The aim is the strain along [001] under uniaxial stress at which the transverse strain of PbGeO3 (cubic perovskite) comes to -0.6 %, within 0.1 %. The runs use SevenNet-0+D3(BJ) in SevenNet 0.13.0. Calculations are available only at -2, -1, +1 and +2 %.

A first calculation at -1 % returns 0.3 %. The value so far is too high. Since a crystal that is stretched in one direction usually shrinks across it, the next run uses +2 %, which gives -0.6 %. The value falls within the tolerance, and no further runs are needed.